I wanted to find out which of 10 crystals of two elements had a minimum direct gap of 1.7 eV, within 0.1 eV. The candidates were calculated one at a time with revTPSS in VASP. Before these calculations, all structures had been relaxed with r2SCAN+D3(BJ). The table below gives the mean atomic mass of every candidate, which was known before the search.

| candidate | structure | mean atomic mass (u) |
|---|---|---|
| Bi2O3 | Fd-3m | 93 |
| BiI3 | R-3 | 147 |
| P2O3 | Fd-3m | 22 |
| AuBr | P4_2/ncm | 138 |
| As2Se3 | C2/m | 77 |
| Sb2O3 | Fd-3m | 58 |
| HgF | I4/mmm | 110 |
| GeBr4 | P2_1/c | 78 |
| As2O3 | Fd-3m | 40 |
| WS2 | R3m | 83 |

The choice was guided by earlier results for crystals of two elements, in which a higher mean atomic mass was mostly found together with a smaller minimum direct gap.

The first candidate was As2O3, with a calculated minimum direct gap of 4.3 eV.

Because the result was too high, the search turned to a higher mean atomic mass. AuBr, with a mean atomic mass of 138 u, gave 1.7 eV.

This was the crystal that was being looked for, so the search ended.